Calculations with PBE, carried out in GPAW, were used to determine the biaxial strain in the (001) plane at which the density of ZrHfNbN3 (Imm2) equals 9.53 g/cm³ within 0.01 g/cm³. Calculations are available only at the following settings: -0.8, 0, +0.8 and +1.6 %.

Starting at +0.8 %, the value obtained is 9.63 g/cm³.
As stretching a crystal usually lowers its density, and the value obtained so far was too high, the search continued with +1.6 %. The result was 9.53 g/cm³.
This is within the tolerance, and the search ends here.